I sought the biaxial strain in the (001) plane at which the minimum direct gap of BAs (zinc blende) comes to 4.141 eV with a tolerance of 0.030 eV, running HSE06+D3(BJ) calculations in VASP at several settings. The atomic positions and cell shapes are those obtained by an earlier relaxation with PBEsol. Calculations are available only at the following settings: 0, +1, +2 and +3 %.

A first calculation at +2 % yields 3.767 eV. Being below the target, this result calls for a second run to establish the direction. At +3 % I obtain 3.599 eV.

On a linear estimate from the last two runs, the target lies at about -0.2 %. The next run was therefore at 0 %, which is as close as the settings allow, and it gives 4.129 eV. That is close enough to 4.141 eV, and the search is complete.